## Which of the crystals of space group P-3m1 has the maximum zone-centre phonon frequency without LO shift I need

The question is which of 10 crystals of space group P-3m1 has a maximum zone-centre phonon frequency without LO shift of 1103 cm⁻¹, within 20 cm⁻¹. I calculated candidates one at a time using PBEsol in Quantum ESPRESSO. From earlier calculations I have the mean nearest-neighbour distance for every candidate:

| candidate | mean nearest-neighbour distance (Å) |
|---|---|
| RbAgCl2 | 2.8792 |
| Rb2BaMgP2O8 | 1.8528 |
| RbAgI2 | 3.1762 |
| Y2InN3 | 2.3826 |
| Al3NiRh2 | 2.5280 |
| RbAgBr2 | 3.0021 |
| SrCa2Te3 | 3.1792 |
| Cd2HgF6 | 2.3332 |
| AlGa2InO6 | 1.9606 |
| BaCa2S3 | 2.8987 |

I chose the next candidate using a trend from earlier results for crystals of space group P-3m1: where the mean nearest-neighbour distance is larger, the maximum zone-centre phonon frequency without LO shift is mostly lower.

The first candidate is RbAgI2, and its maximum zone-centre phonon frequency without LO shift comes out as 97 cm⁻¹. To bring the value up I chose Rb2BaMgP2O8, with a smaller mean nearest-neighbour distance (1.8528 Å). It gives 1091 cm⁻¹. That is close enough to 1103 cm⁻¹, so the search ends with this crystal.